## Searching sheets that contain oxygen for a crystal with a given electron affinity

Target: an electron affinity of 2.54 eV, within 0.10 eV, among 13 sheets that contain oxygen. Each candidate is calculated with PBE in the unnamed plane-wave code, one after the other.

The following table lists the band gap for each candidate, taken from earlier calculations.

| candidate | band gap (eV) |
|---|---|
| Bi4Te3O3 | 0.5 |
| Bi2S2O | 1.0 |
| CrClO | 0.7 |
| ZnGe2O3 | 2.0 |
| ZnPb2O3 | 1.9 |
| La2Se2O | 0.3 |
| PbSO3 | 3.5 |
| Au2SO4 | 1.7 |
| MgSn2O3 | 2.1 |
| Bi2Te2O | 0.5 |
| MnPO3 | 1.4 |
| Bi2Se2O | 1.0 |
| PbSeO3 | 3.6 |

Earlier results for sheets that contain oxygen show that those with a larger band gap mostly have a smaller electron affinity. The search uses this to choose the next candidate.

For PbSeO3, the first candidate, the result is 2.42 eV. Since the value is below the target, a crystal with a smaller band gap is chosen next. This is MgSn2O3, at 2.1 eV, and it gives 2.61 eV. The target is met by MgSn2O3, at 2.61 eV, after two runs.